Solution: choosing among crystals of space group P1 by effective electron mass

Out of 9 crystals of space group P1, we want the one with an effective electron mass of 1.9 mₑ, within 0.1 mₑ. Calculations use PBE in VASP and treat one candidate at a time. Each crystal structure was first relaxed with PBEsol, and the calculations started from these geometries.

From earlier calculations we have the following values of band gap for the candidates.

| candidate | band gap (eV) |
|---|---|
| ScInSiGeO7 | 3.43 |
| SiGeSn2O8 | 2.61 |
| YSc2AlN4 | 0.41 |
| TaNbV2O10 | 1.69 |
| ScAl4GaIn2O12 | 3.23 |
| Ge2Sn2TeSeS2 | 0.34 |
| Al2Ga3InAs2N4 | 1.28 |
| HfSiCO6 | 4.77 |
| AlGa3In2N6 | 1.38 |

Earlier results for crystals of space group P1 show that those with a larger band gap mostly have a larger effective electron mass. We use this to decide which candidate to try next. We start with ScInSiGeO7 and obtain 0.4 mₑ. The result is below target, so HfSiCO6, with a larger band gap of 4.77 eV, is next. It gives 1.9 mₑ. We have found the crystal we were looking for, after two runs.